At what biaxial strain in the (0001) plane is the volume per atom of ScAlIn2N4 (R3m) equal to 11.553 Å³, within 0.020 Å³? SevenNet-0 calculations in SevenNet 0.13.0 give the answer. Runs are possible only at the following settings: -1, -0.5, 0, +0.5 and +1 %.

The search starts at 0 %, with a result of 11.590 Å³.

-0.5 % comes next, because stretching a crystal usually gives it more volume and the value so far is too high. It gives 11.510 Å³. Between -0.5 % and 0 % the result crosses 11.553 Å³, yet neither setting lands within the tolerance. No setting in between is available. The nearest result is 11.590 Å³, from 0 %. Interpolating linearly gives about -0.23 %.